Among 10 crystals of space group P-4m2, the task is to find one with an effective hole mass of 1.22 mₑ, within 0.02 mₑ. The effective hole mass is calculated with PBEsol in VASP, one candidate at a time. Earlier calculations give the minimum direct gap of each candidate, as listed below.

```
candidate     minimum direct gap (eV)
YScN2                            1.93
HfSnS4                           1.06
Zn3HgSe4                         0.45
Al3AuAs2Se2                      0.45
Cd4Te3Se                         0.52
Cs2Sn2Br3Cl3                     0.35
ZnCdTe2                          0.83
GaIn5P6                          0.65
Cd2TeS                           0.43
AlGaIn2P4                        1.26
```

Earlier results for crystals of space group P-4m2 show that those with a larger minimum direct gap mostly have a larger effective hole mass. This guides the choice of candidates.

A first calculation for ZnCdTe2 gives an effective hole mass of 0.16 mₑ.

This is too low, so the next candidate has a larger minimum direct gap: YScN2, whose minimum direct gap is 1.93 eV. It gives 1.23 mₑ.

This is the crystal the search was looking for.